The question addressed here is which pressure yields a density of 3.429 g/cm³ for Al2CdS4 (I-4), within 0.020 g/cm³. It is answered by PBEsol calculations in Quantum ESPRESSO. The settings accessible to the calculations are restricted to 0, 2, 4 and 6 GPa.

At 2 GPa, a value of 3.305 g/cm³ is obtained.

The last value was found to be too low. This points to the side of 4 GPa, because pressure raises the density, and a value of 3.432 g/cm³ was obtained with that setting.

The target value, 3.429 g/cm³, is thus reached within the tolerance, and the search was stopped.